A crystal with a chosen formation energy among crystals of space group Pmn2_1 that contain phosphorus

The question is which of 9 crystals of space group Pmn2_1 that contain phosphorus has a formation energy of -0.50 eV/atom, to within 0.02 eV/atom. We answer it with PBE calculations in VASP, one candidate at a time. We collect the volume per atom of the candidates, taken from earlier calculations, in the following table.

```json
[
  {"candidate": "PrTbCr7P4", "volume per atom (Å³)": 14.9},
  {"candidate": "Na7CrP4", "volume per atom (Å³)": 21.7},
  {"candidate": "Ga2AsP", "volume per atom (Å³)": 22.2},
  {"candidate": "HfMn4P2", "volume per atom (Å³)": 12.2},
  {"candidate": "RuAsP", "volume per atom (Å³)": 15.9},
  {"candidate": "Ca2CoNi6P4", "volume per atom (Å³)": 13.4},
  {"candidate": "Ca2Ni7P4", "volume per atom (Å³)": 13.5},
  {"candidate": "OsAsP", "volume per atom (Å³)": 16.2},
  {"candidate": "In2AsP", "volume per atom (Å³)": 28.0}
]
```

In earlier results for crystals of space group Pmn2_1 that contain phosphorus, the formation energy is mostly higher where the volume per atom is larger. This guides which candidate we examine next. For Na7CrP4, the first candidate, we obtain a formation energy of -0.34 eV/atom. This is too high, so we turn to a crystal with a smaller volume per atom: RuAsP, with 15.9 Å³, gives -0.50 eV/atom. This crystal therefore matches the target of -0.50 eV/atom, and the search stops after two runs.